This section searches 11 films that contain manganese for a crystal with a net spin moment per atom of 1.635 μB, allowing a deviation of 0.090 μB. Calculations with r2SCAN in the unnamed code are carried out for one candidate after another. Structural relaxation was done separately, with PBE, before the properties were calculated.

Earlier calculations give the density of states near the Fermi level of each candidate, as listed in the following table.

| candidate | crystal structure | film | DOS within 0.2 eV of the Fermi level (states/eV per atom) |
|---|---|---|---|
| MnAlNiSi(110) | F-43m | 8.0 Å | 0.619 |
| MnFeCo5(100) | – | 8 Å, Mn at the surface | 0.674 |
| NbMnGe2Pb2(100) | – | 8 Å, Pb at the surface | 0.730 |
| MnFe3(010) | Cmmm | 6.0 Å | 1.014 |
| Mn4Al2SbAs(100) | – | 10 Å, As at the surface | 0.597 |
| MnCuAs(010) | Pnma | 5.5 Å | 0.492 |
| Mn2Fe3B5(010) | – | 7 Å, Mn at the surface | 0.429 |
| MnFeB8(110) | P2/m | 7.5 Å | 0.216 |
| MnFe6Co(010) | – | 8 Å, Mn at the surface | 0.761 |
| Mn3CdTe4(10-10) | P-3m1 | 3.7 Å | 0.467 |
| MnZnPd4(010) | P2_1/m | 6.2 Å | 0.344 |

Among films that contain manganese, a higher density of states near the Fermi level has mostly gone with a larger net spin moment per atom in earlier results, and the search makes use of this.

Starting with MnFe6Co(010), the search obtains a net spin moment per atom of 2.779 μB.

Because the last result is too high, the search moves to a crystal with a lower density of states near the Fermi level, namely MnCuAs(010) (0.492 states/eV per atom). The result is 1.366 μB.

A linear estimate from the last two results suggests a density of states near the Fermi level of roughly 0.543 states/eV per atom. The closest remaining candidate is Mn4Al2SbAs(100) (0.597 states/eV per atom), which yields 1.576 μB.

Since this result is within the tolerance of the target value, the search among the candidates is complete.